Target change in volume per atom of NiCuRu (Imm2): search over pressure

Sought: the pressure that gives NiCuRu (Imm2) a change in volume per atom of -0.900 %, within 0.100 %. All runs were made with LDA in VASP 6.6.1. No settings other than 2.5, 5, 7.5 and 10 GPa were considered in the calculations.

A first run is made at 5 GPa. It gives -1.836 %. As the value is too low and a single run gives no direction, a further run at 10 GPa is required. It gives -3.480 %. The last two runs, joined by a straight line, place the target at about 2.2 GPa. At 2.5 GPa, the nearest setting available, -0.945 % is obtained. This value lies within the tolerance, so the search was concluded after three runs.